# Adjusting the biaxial strain in the (010) plane to obtain the required minimum optical phonon frequency in Cu3Sn (Pmmn)

This section determines, by MACE-MPA-0 calculations in MACE 0.3.16, the biaxial strain in the (010) plane that brings the minimum optical phonon frequency of Cu3Sn (Pmmn) to 89.2 cm⁻¹ with a tolerance of 0.6 cm⁻¹. The available runs are restricted to -3.6, -2.4, -1.2 and 0 %.

Starting at 0 % yields 83.1 cm⁻¹. Next is -2.4 %, which gives 93.2 cm⁻¹. It was chosen because the first run, at an extreme of the range, gave a value below the target, so only one side of the range was left to search.

On a linear estimate from the two most recent runs, the target lies near -1.4 %. A run at -1.2 %, the nearest available setting, gives 89.4 cm⁻¹. That lies within tolerance of the target of 89.2 cm⁻¹, and the search stops after three runs.